**What biaxial strain in the (001) plane brings the strain normal to the plane of InSb (I-4m2) to a target value**

The question is at which biaxial strain in the (001) plane the strain normal to the plane of InSb (I-4m2) reaches 0.6 %, within 0.1 %. I answered it with calculations using PBEsol in VASP. Keep in mind that calculations could only be done for -1, -0.5, +0.5 and +1 %.

First try: +0.5 %, which gives -0.3 %. The value so far is too low. Since a crystal that is stretched in a plane usually gets thinner across it, the next setting to try is -0.5 %, which gave 0.3 %. From a linear estimate through the last two runs, the target should be near -1.00 %. The closest available setting, -1 %, gives 0.7 %. Close enough: the result is within tolerance, and three runs were needed in total.